Among 13 crystals of three elements, one is sought with a minimum direct gap of 4.37 eV, within 0.10 eV. Since each minimum direct gap must be calculated with optB88-vdW in VASP, the candidates are taken one by one. All structures were first relaxed with PBE, and the calculations were then performed on them.

The candidates and their known mean atomic mass are as follows.

| candidate | mean atomic mass (u) |
|---|---|
| NbBiO5 (Cc) | 54.55 |
| InBO3 (R-3c) | 34.73 |
| Hf3GeO8 (Cm) | 61.34 |
| NaAuBr3 (C2/m) | 91.93 |
| ScInN2 (R-3m) | 46.95 |
| AgAu3S2 (C2/m) | 127.15 |
| TiWO5 (Pmm2) | 44.53 |
| GePb2O6 (C222) | 64.78 |
| NaNbO2 (P6_3/mmc) | 36.97 |
| RbAlH4 (I-4m2) | 19.41 |
| HfSnTe4 (I-4) | 134.60 |
| BaSnO3 (cubic perovskite) | 60.81 |
| MgZnO2 (Pmn2_1) | 30.42 |

Earlier results for crystals of three elements show that those with a higher mean atomic mass mostly have a smaller minimum direct gap. This guides the choice of the next candidate.

Starting with NbBiO5, the minimum direct gap is found to be 0.68 eV.

This is too low, so a crystal with a lower mean atomic mass is chosen next: RbAlH4, with a mean atomic mass of 19.41 u. It gives 4.41 eV.

Since this is within the tolerance, this crystal is the one that was looked for.